The goal is a minimum direct gap of 3.15 eV, within 0.20 eV, among 14 crystals that contain zinc. Each candidate is calculated in turn, using GLLB-SC in GPAW. The structures had been relaxed beforehand with PBEsol.

The table below lists the mean atomic mass of each candidate, which is already known.

```
candidate             mean atomic mass (u)
ZnSiN2 (R-3m)                         30.4
SrZn2P2 (P-3m1)                       56.1
ZnGa2S4 (I-4)                         47.6
MgZn3S4 (Pmn2_1)                      43.6
MgZnAl3GaO8 (R3m)                     26.3
ZnCdSeS (Pmm2)                        72.2
Zn2GaInO5 (P6_3/mmc)                  43.9
Zn5HgTe5S (Cm)                        99.8
SrZnTeSe (R3m)                        89.9
ZnSiO3 (Ibam)                         28.3
ZnTe (P6_422)                         96.5
Zn3CdF8 (C2/m)                        38.4
Mg6ZnCdO8 (P4/mmm)                    28.2
Zn3SeS2 (Imm2)                        56.5
```

For crystals that contain zinc, earlier results mostly pair a higher mean atomic mass with a smaller minimum direct gap. Candidates are picked with this in mind.

A first run on ZnCdSeS yields 2.05 eV. Below target, so we choose a lower mean atomic mass. Zn3SeS2 (56.5 u) gives 3.13 eV. With this result, the crystal that was looked for is found after two runs.